Among 10 crystals of space group R3m, one with a band gap of 0.67 eV, within 0.10 eV, is to be found. Candidates are calculated one at a time with PBEsol+D3(BJ) in GPAW. The crystal structures had been relaxed with a different method, r2SCAN, before these calculations. For guidance, the already known mean atomic mass of every candidate is tabulated below.

| candidate | mean atomic mass (u) |
|---|---|
| RbBrO3 | 42.7 |
| ZnGaAsS | 60.5 |
| In2SbAs | 106.6 |
| Cs3RbLi2In2Cl12 | 57.7 |
| GaHgSbSe | 117.8 |
| SbAs | 98.3 |
| CsRb3Li2In2Cl12 | 52.9 |
| GaHgSbTe | 129.9 |
| MgHgS2 | 72.3 |
| CuCSN | 30.4 |

Previous results for crystals of space group R3m indicate that a higher mean atomic mass mostly comes with a smaller band gap. Candidates were chosen with this in mind.

1. For ZnGaAsS, taken first, the band gap is 0.90 eV.
2. To bring the result down, MgHgS2 is calculated next, with a higher mean atomic mass of 72.3 u. It gives 0.74 eV.

This crystal is the one sought, and the search ends.